The question is which pressure brings the band gap of BiFeO3 (R3c) to 1.977 eV, with a tolerance of 0.020 eV. It is answered with LDA+U calculations in VASP 6.6.1. The crystal structures were relaxed with PBE before these calculations. Results can be obtained for 0, 5, 10, 15 and 20 GPa, and for no setting in between or beyond.

A first run at 0 GPa yields 2.212 eV. The first run used the setting at one end of the range. Its value was too high. Only settings on one side are left, so 10 GPa is next. It gives 2.067 eV. The last two runs define a straight line that meets the target at about 16.2 GPa. Running at the nearest available setting, 15 GPa, gives 1.966 eV. This run is within the tolerance. No further settings are tried.